Screening crystals that contain nitrogen for a chosen volume per atom

Among 11 crystals that contain nitrogen, we are looking for one with a volume per atom of 9.602 Å³, within 0.200 Å³. We compute the volume per atom for one crystal after another, using PET-OMat-S+D3(BJ) in UPET.

The mean atomic mass is known for each crystal on the list:

```
candidate          mean atomic mass (u)
AlGa2BN4 (P-42m)                   29.2
SiGePb2N4 (P3m1)                   71.4
ScAlGaN3 (P3m1)                    30.6
Hf5GeN8 (R-3m)                     76.9
YScAlInN4 (P2/m)                   41.5
Al3NO3 (R-3m)                      20.4
Zr3Si3N8 (R-3m)                    33.6
AlAsN2 (P3m1)                      32.5
Ca6SbAsN2 (Fm-3m)                  46.5
YScN2 (C2)                         40.5
B2PN (Amm2)                        16.7
```

We can use a trend from earlier results: among crystals that contain nitrogen, the mean atomic mass and the volume per atom mostly rise together. So when the volume per atom should be larger, we pick a candidate whose mean atomic mass is higher.

Our first choice is YScN2, and we get 12.835 Å³.

The result exceeds the target. The next choice, Al3NO3, has a lower mean atomic mass of 20.4 u and gives 9.163 Å³.

This is below the target. The next crystal is AlGa2BN4, whose mean atomic mass of 29.2 u is higher. It gives 9.638 Å³.

This is the crystal we were looking for, so the search ends here.